## Finding a crystal with a given elastic constant C44 among crystals that contain copper

Calculations with r2SCAN in GPAW were used to find, among 11 crystals that contain copper, one whose elastic constant C44 is 22 GPa, within 2 GPa. One candidate was calculated at a time.

From earlier calculations, the following values of volume per atom are available for the candidates:

```
candidate,structure,volume per atom (Å³)
Mg2AlCuSe4,I-42m,23.958
ZnCu,CsCl type,12.547
NaCuAs,P6_3/mmc,20.287
ScCu,CsCl type,17.024
CuCl,zinc blende,19.430
CuI,zinc blende,27.732
Li2CuSn,F-43m,15.437
AlGaCu,half-Heusler,15.690
Cu2S,Pn-3m,19.725
MgCuSn,half-Heusler,19.682
Al2CuAsSe2,I-4m2,22.124
```

The candidates were chosen with the help of earlier results for crystals that contain copper, in which a larger volume per atom mostly goes together with a lower elastic constant C44. For Mg2AlCuSe4, the first candidate, the elastic constant C44 came out as 29 GPa. To bring the result down, CuI was taken next, as its volume per atom of 27.732 Å³ is larger. It gave 21 GPa. This agrees with the target of 22 GPa within the tolerance, and the search was concluded with this crystal. In total, two runs were made.